Determination of the biaxial strain in the (0001) plane yielding a specified volume per atom for Pt4Se5S3 (P3m1)

The question is at which biaxial strain in the (0001) plane the volume per atom of Pt4Se5S3 (P3m1) comes to 20.17 Å³, within 0.01 Å³. It was answered by calculations with r2SCAN+D3(BJ) using VASP. No settings other than -2.4, -1.2, 0, +1.2 and +2.4 % can be used in the calculations.

The search was begun at -1.2 %, where 20.21 Å³ was obtained. The result exceeds the target. Since one run cannot indicate the direction, a further run was made at 0 %, which yielded 20.16 Å³. This result is within the tolerance, so the search was concluded.